Calculations with LAK in VASP are used to find the biaxial strain in the (001) plane at which the band gap of In4TeSe2S (Fmm2) comes to 0.400 eV, to within 0.010 eV. The geometries were not optimized with the present method. They had been relaxed with r2SCAN in advance. Calculations are available only at -3, -2, -1 and 0 %.

The first run, at −2 %, gives 0.254 eV. The value lies below the target, but with only one point the direction in which to proceed is undetermined. A run at −1 % gives 0.323 eV. The last two results, joined by a straight line, point to about +0.1 %. The nearest available setting is used, at 0 %, and gives 0.398 eV. This satisfies the tolerance. The search therefore ends, having required three runs in total.